### Tuning the density of ZrHf2SiSe8 (Amm2) by pressure

The question is which pressure brings the density of ZrHf2SiSe8 (Amm2) to 6.33 g/cm³, within 0.02 g/cm³. It is answered by PET-MAD-S 1.6+D3(BJ) calculations carried out with UPET 0.3.1. Runs are available at 0, 0.5, 1 and 1.5 GPa and at no intermediate or further settings.

At 0 GPa, the first calculation gives 6.03 g/cm³. So far the result is too low. From physics, pressure raises the density. Accordingly, 1 GPa was run next, and it gave 6.25 g/cm³.

The straight line through the two most recent results crosses the target at about 1.36 GPa. At 1.5 GPa, the nearest setting available, the result is 6.34 g/cm³. This meets the target within the tolerance. The search stops here, with three runs made in total.